## Matching the minimum direct gap of MgZn3Se2S2 (P3m1) to a target through the thickness of a film with (11-20) faces

We searched for the thickness of a film with (11-20) faces that brings the minimum direct gap of MgZn3Se2S2 (P3m1) to 2.26 eV within 0.04 eV, using PBEsol in VASP. Runs are available only at 3.9, 5.9, 7.8 and 9.8 Å.

The first run, at 7.8 Å, gives 2.41 eV. That is too high, and one run does not show which way to go, so a second run follows at 9.8 Å. It gives 2.24 eV. The result is within tolerance, which ends the search after two runs.